Using PET-OMat-S in UPET 0.3.1, we searched for the strain along [100] under uniaxial stress at which the volume per atom of Hf3Nb2Mo3N8 (Pm) equalled 11.17 Å³ within 0.02 Å³. The available settings were -1.5, 0, +1.5 and +3 %, and no calculations were made between or beyond them.

At -1.5 %, the first calculation gave 11.04 Å³. The result so far was too low. Since stretching a crystal usually gives it more volume, the next run used 0 %, which gave 11.13 Å³.

That step moved in the right direction but fell short, so we went on to +1.5 % and obtained 11.22 Å³. The settings 0 % and +1.5 % were neighbours, and the target of 11.17 Å³ lay between their results. Neither result fell within the tolerance, so the search ended without a match. The closer of the two was 0 %, with 11.13 Å³. A straight line between the two results reached the target at about +0.7 %.